**Finding the biaxial strain in the (001) plane that gives SiGe (zinc blende) a chosen maximum zone-centre phonon frequency without LO shift**

The aim is a maximum zone-centre phonon frequency without LO shift of 322.80 cm⁻¹ for SiGe (zinc blende), within 1.00 cm⁻¹, and the setting to vary is the biaxial strain in the (001) plane. Each run is a MACE-MPA-0 calculation in MACE 0.3.16. The runs I have available cover -1, -0.5, 0, +0.5 and +1 % and nothing in between.

I begin at -1 %, which gives 325.33 cm⁻¹. My first run used a setting at one end of the range, and the value came out too high. That leaves settings on one side only, so I try 0 % next, which gives 315.74 cm⁻¹. The target lies between the results at -1 % and 0 %, so I try -0.5 %, which lies between the two. It gives 320.57 cm⁻¹. No available setting works here. The target of 322.80 cm⁻¹ falls between the results of the neighbours -1 % and -0.5 %, and neither is within the tolerance. The closest is -0.5 % at 320.57 cm⁻¹. Interpolating linearly, I would expect the target at roughly -0.73 %.